# Adjustment of biaxial strain in the (100) plane toward a set in-plane stress for MgZnO2 (P-4m2)

The target was an in-plane stress of 2.13 GPa for MgZnO2 (P-4m2), within 0.40 GPa, reached by varying the biaxial strain in the (100) plane. The calculations used rigid-ion Morse in LAMMPS. Runs were possible only at -2, -1, +1 and +2 %.

A first calculation at -1 % returned -1.97 GPa. It is known that more stretching needs more tensile stress. Because the current value was too low, +1 % was chosen next. It gave 2.08 GPa. That met the target of 2.13 GPa within the tolerance, which closed the search.